### Which biaxial strain in the (0001) plane gives the wanted band gap for Sc3GaO6 (R3)

The band gap of Sc3GaO6 (R3) should come to 4.261 eV, within 0.007 eV. The question is which biaxial strain in the (0001) plane achieves this. Runs with WC in Quantum ESPRESSO 7.5 are used to find out. Before these calculations, the structures had been relaxed with r2SCAN. The search is limited to -0.5, 0, +0.5 and +1 %. Runs cannot be made at any other setting.

The opening run uses +1 %. It yields 4.141 eV. Run one sat at the edge of the available settings. It came out too low. The remaining candidates all lie on one side. Next is +0.5 %. Its value is 4.205 eV. The last two runs suggest, on a straight line, a setting of about +0.06 %. The nearest available one is 0 %. At 0 %, the value is 4.264 eV. The target is met. The search ends here, after three runs.